The question is this. At which biaxial strain in the (001) plane does the band gap of LaYO3 (C2/m) reach 4.39 eV, within 0.01 eV? We answer it with calculations using r2SCAN in VASP 6.6.1. The available settings are limited to -3, -2, -1 and 0 %. Other settings cannot be computed.

Our first run is at 0 %. It yields 4.41 eV. The first setting tried was the outermost one available. The value it produced was too high. Only one direction is left open. The next run uses -1 % and returns 4.38 eV. This is within the tolerance of the target, so the search ends after two runs.